## Setting the volume per atom of YRe2SiC (Cmcm) by way of the strain along [100] under uniaxial stress

The aim is to find the strain along [100] under uniaxial stress at which YRe2SiC (Cmcm) has a volume per atom of 15.358 Å³, to within 0.008 Å³. The runs use PBEsol in GPAW. The available settings are -1.5, -0.75, 0, +0.75 and +1.5 %, and no others.

A first run at 0 % comes out at 15.269 Å³.

We are too low at the moment. Since stretching a crystal usually gives it more volume, +1.5 % is the sensible next step. It comes out at 15.358 Å³.

That is within the tolerance, so the search stops here.